**Determination of the share of Zn replaced by Cd that yields a prescribed lattice parameter a in Mg3Zn2O5 (R-3m)**

At which share of Zn replaced by Cd does the lattice parameter a of Mg3Zn2O5 (R-3m) come to 3.120 Å, within 0.005 Å? This is determined below with PBE in VASP. The settings considered here are restricted to 0, 25, 50, 75 and 100 %.

The search is begun at 50 %, where 3.099 Å is found. This value is too low, and a single run does not show in which direction to proceed, so a second run is made at 100 %. It gives 3.142 Å. A linear estimate from the last two runs places the target near 74 %. The closest setting available is 75 %, and it yields 3.121 Å. This lies within the tolerance, and the search was concluded after three runs.